## Finding a crystal with a chosen minimum direct gap among crystals that contain selenium

The minimum direct gap of 14 crystals that contain selenium is to be calculated with GLLB-SC in GPAW, one candidate at a time, until one meets 0.87 eV within 0.06 eV. Before these calculations, the structures had been relaxed with r2SCAN+D3(BJ).

The candidates and their known mean atomic mass are listed below.

| candidate | structure | mean atomic mass (u) |
|---|---|---|
| Ga3In3Se4S2 | Cm | 77.8 |
| TiPt2Se4S2 | Cm | 90.9 |
| W2TeSe2S | Cm | 114.2 |
| GaInSe2 | R3m | 85.6 |
| SnSeS | P3m1 | 76.6 |
| Pt2Sn2SeS7 | Cm | 77.6 |
| Sb4Se3S3 | Pmn2_1 | 82.0 |
| Mo4Te6SeS | Pm | 105.0 |
| SnSeS | C2/m | 76.6 |
| WMoSe3S | P2_1/m | 91.5 |
| W4Se5S3 | Cm | 102.2 |
| Ga2SeS | P-3m1 | 62.6 |
| AlSe | P-6m2 | 53.0 |
| GeSnSe3S | P3m1 | 76.7 |

For crystals that contain selenium, earlier results indicate that the minimum direct gap is mostly smaller where the mean atomic mass is higher, and the search made use of this.

1. For the first candidate, TiPt2Se4S2, the calculation gives 0.97 eV.
2. To bring the result down, we choose a crystal with a higher mean atomic mass, WMoSe3S at 91.5 u, which gives 1.74 eV.
3. The result for WMoSe3S runs against the rule of thumb and away from the target, indicating that the mean atomic mass does not fully determine it. The search proceeds. With the result too high, the search moves to Mo4Te6SeS, whose mean atomic mass of 105.0 u is higher, and obtains 0.82 eV.

That places it within the tolerance, and the search concludes after three runs.